At which share of Nb replaced by Ta does the density of Rb2KNb3O9 (P3m1) come to 5.935 g/cm³, within 0.100 g/cm³? This was answered with HSE06 calculations in the unnamed code. Runs were possible only at 0, 33.3, 66.7 and 100 %.

Run 1 was made at 0 % and gave 5.211 g/cm³. Run 1, at the end of the range, fell short of the target. The search therefore continued on the one remaining side with 66.7 %, which gave 6.798 g/cm³.

A linear estimate from the last two runs put the target near 30 %. The run at 33.3 %, the closest setting available, gave 5.998 g/cm³. As this lay within the tolerance, the search stopped here, having used three runs.